**A search among crystals of space group P3m1 for a chosen mean nearest-neighbour distance**

Calculations with MACE-MPA-0 in MACE 0.3.16 were made one candidate at a time to find which of 14 crystals of space group P3m1 had a mean nearest-neighbour distance of 2.6729 Å, with a tolerance of 0.0200 Å. For every candidate, the mean atomic mass had been known beforehand. The values are given below.

| candidate | mean atomic mass (u) |
|---|---|
| Ru3Mo2 | 99 |
| CoNiPd2 | 83 |
| Al2GaAs3 | 58 |
| CrWN2 | 66 |
| ZnCd3Se2S2 | 78 |
| NbGaGeC | 62 |
| NiPdSi | 64 |
| Zn5Hg3S8 | 74 |
| AlCoAg2 | 75 |
| InAuSe2 | 117 |
| ZrSiGe2 | 66 |
| Ni2Pt2RuSi4 | 80 |
| Al2GaB3P6 | 28 |
| ScAlGa2N4 | 33 |

The selection was guided by earlier results for crystals of space group P3m1, in which the mean nearest-neighbour distance was mostly larger where the mean atomic mass was higher. Starting with Zn5Hg3S8, the calculation gave 2.3953 Å. As the value was below the target, Ru3Mo2 was calculated next, having a higher mean atomic mass, 99 u. It gave 2.6823 Å. This crystal matched the target, and the search was complete after two runs.